Among 11 crystals that contain germanium, the question is which has a band gap of 3.10 eV, within 0.20 eV. To answer it, candidates are calculated in turn with PBE+D3 in Quantum ESPRESSO. All structures were first relaxed with PBE. Only then were the listed properties calculated, with a different method.

The table below lists each candidate with its mean atomic mass, which is known in advance.

| candidate | structure | mean atomic mass (u) |
|---|---|---|
| Si2GeO6 | C2 | 24.98 |
| LaSiGe | I-4m2 | 79.88 |
| LaGe2 | I4_1/amd | 94.72 |
| Mg4SiGe | R-3m | 32.99 |
| RbAlGeO4 | P6_3 | 35.58 |
| Si2GeN4 | Cc | 26.40 |
| GeO2 | P3_221 | 34.88 |
| GePb2C | P-4m2 | 124.76 |
| SiGe5N8 | I-4 | 35.95 |
| RbKAl2Ge2O8 | P3 | 32.27 |
| GeSn2C | P-4m2 | 80.52 |

Earlier data on crystals that contain germanium show a tendency that helps here. Those with a higher mean atomic mass mostly have a smaller band gap, and the next candidate is chosen accordingly.

The search starts with Mg4SiGe, which gives 0.17 eV. The value is too low. A lower mean atomic mass should help, so Si2GeO6 (24.98 u) is next. Its result is 4.57 eV. A straight line through the last two results puts the target at a mean atomic mass of about 27.66 u. Of the candidates left, Si2GeN4 comes nearest (26.40 u), and it gives 3.22 eV. This crystal is the one that was looked for, so the search ends here.